Strain normal to the plane of Al5GaP3N3 (Cm) as a function of biaxial strain in the (001) plane

Target: a strain normal to the plane of 0.4 % for Al5GaP3N3 (Cm), within 0.1 %. Variable: biaxial strain in the (001) plane. Method: PBEsol in VASP. Only the following settings are available: -1, -0.5, +0.5 and +1 %.

The search begins at -1 %, with a result of 0.8 %.

Because a crystal that is stretched in a plane usually gets thinner across it and the current value is too high, the next setting to try is -0.5 %. This yields 0.4 %.

The tolerance is met. The search stops here.